Calculations with PBE in Quantum ESPRESSO 7.5 are used to find the biaxial strain in the (0001) plane at which CrNi3 (R-3m) attains a density of states near the Fermi level of 1.374 states/eV per atom, to within 0.007 states/eV per atom. Calculations are available only at the settings -3.6, -2.4, -1.2 and 0 %.

The opening run is made at -1.2 % and gives 1.469 states/eV per atom. To learn which way to move from a value above the target, a second calculation is carried out at -3.6 %. It gives 1.376 states/eV per atom. This is within the tolerance, and the search ends after two runs.